The task is to find the strain along [0001] under uniaxial stress at which the density of Co3Pd (P-3m1) reaches 9.51 g/cm³, to within 0.02 g/cm³. Calculations with PET-OMat-S in UPET are used to answer it. For this study, calculations are possible at -3, -1.5, 0, +1.5 and +3 % and at no other setting.

Starting at 0 %, the value obtained is 9.68 g/cm³.

The result stands too high, and stretching a crystal usually lowers its density. On that basis +3 % is chosen next and gives 9.52 g/cm³.

That is close enough to the target, and the search stops at this point.